Target Fermi velocity: a search among crystals that contain chlorine

The question is which of 11 crystals that contain chlorine has a Fermi velocity of 2.175 ×10⁵ m/s, within 0.100 ×10⁵ m/s. We calculate the Fermi velocity one candidate at a time with PBE in GPAW 26.7.0.

From earlier calculations, the candidates have the following values of mean nearest-neighbour distance:

\begin{tabular}{lrr}
\hline
candidate & structure & mean nearest-neighbour distance (Å) \\
\hline
Sn2NCl & R-3m & 2.6570 \\
V2Cl & C222 & 2.4110 \\
Hg2AsCl & R3m & 2.6694 \\
Hg2PCl & R3m & 2.5814 \\
HfHClO & Pmm2 & 1.7238 \\
NaHgCl2 & P4/mmm & 2.8561 \\
ZrHClO & Pmm2 & 1.7014 \\
CuClF & half-Heusler & 2.4409 \\
Hg2SbCl & R3m & 2.8160 \\
Ti2NCl & P-6m2 & 2.2720 \\
TiHClO & Pmm2 & 1.6738 \\
\hline
\end{tabular}

For crystals that contain chlorine, earlier results point to a trend: the mean nearest-neighbour distance and the Fermi velocity mostly rise together. So a larger mean nearest-neighbour distance suggests a higher Fermi velocity, and we pick accordingly.

1. We start with Hg2SbCl. Its Fermi velocity is 3.359 ×10⁵ m/s.
2. Above target, so on to V2Cl, where the mean nearest-neighbour distance is smaller (2.4110 Å). It gives 2.227 ×10⁵ m/s.

The search is done, since this crystal is the match. Total: two runs.